Identification of a crystal with a prescribed degree of spin polarisation near the Fermi level among crystals with the Heusler structure

The task is to identify which of 10 crystals with the Heusler structure has a degree of spin polarisation near the Fermi level of 83.08 % within 2.00 %. Candidates are calculated one after another with PBE, using Quantum ESPRESSO 7.5.

The mean nearest-neighbour distance of each candidate, known from earlier calculations, is listed in the following table.

| candidate | mean nearest-neighbour distance (Å) |
|---|---|
| FeCoNi2 | 2.45 |
| Co2PtGe | 2.57 |
| TiAl2Ni | 2.64 |
| Zr2TiAl | 2.96 |
| Mn2AlW | 2.55 |
| MnCo2Si | 2.44 |
| Zn2FeSi | 2.63 |
| FeNi2Si | 2.45 |
| MnAlAu2 | 2.77 |
| MnNi2Ge | 2.51 |

Candidates were chosen with reference to earlier results for crystals with the Heusler structure, which show that a larger mean nearest-neighbour distance mostly goes with a lower degree of spin polarisation near the Fermi level.

A first calculation is performed for TiAl2Ni and yields a degree of spin polarisation near the Fermi level of 21.28 %. As the value falls short of the target, a candidate with a smaller mean nearest-neighbour distance is chosen, namely MnCo2Si (2.44 Å), which yields 99.76 %. Since the value is too high, the search moves to a larger mean nearest-neighbour distance. For MnNi2Ge, with 2.51 Å, 23.46 % is obtained. A crystal with a smaller mean nearest-neighbour distance is required because the result lies below the target. FeCoNi2, with a mean nearest-neighbour distance of 2.45 Å, is calculated next and gives 82.73 %. The target is met by FeCoNi2, which gives 82.73 %. In total, four runs were required.